Which pressure gives TiAl (P4/mmm) a c-axis phonon-limited resistivity at 300 K of 23.94 μΩ cm, within 0.20 μΩ cm? Runs with r2SCAN in the unnamed code settle the question. Calculations are available only at the following settings: 0, 2, 4, 6 and 8 GPa.

A first run is made at 0 GPa. It gives 26.35 μΩ cm. A value that is too high at an extreme setting leaves one direction open. The search moves to 2 GPa, which gives 25.38 μΩ cm. The direction was right and the distance too short. At 4 GPa, the value is 24.44 μΩ cm. A straight line through the two latest runs gives about 5.1 GPa. Rounded to the nearest setting, 6 GPa, the run yields 23.81 μΩ cm. The value falls inside the tolerance around the target, 23.94 μΩ cm, and the search ends.